The uniaxial stress of Zn3TeSeS (Imm2) depends on the strain along [010] under uniaxial stress. The aim is a value of 2.236 GPa, within 0.200 GPa. The runs use r2SCAN in VASP 6.6.1. Calculations are available only at -3, -1.5, +1.5 and +3 %.

The first run is at +1.5 %. It gives 1.194 GPa. A result that is too low calls for a change of setting. The change is chosen because more stretching needs more tensile stress. +3 % is taken next. It yields 2.263 GPa. The target of 2.236 GPa is reached within the tolerance. The search ends after two runs.